This search looked for the pressure that brought the change in volume per atom of Ag2SnPbO4 (P-6m2) to −5.428 %, with a tolerance of 0.300 %, using r2SCAN in GPAW 26.7.0. The set of settings at which runs could be made was restricted to 3, 6, 9 and 12 GPa.

A first calculation was made at 3 GPa. The result was −2.955 %.

A value that was too high came from the first run, which had used the setting at the end of the range. The search therefore continued with 6 GPa on the only side left, and this run gave −5.466 %.

The tolerance was met at this point, and the search ended.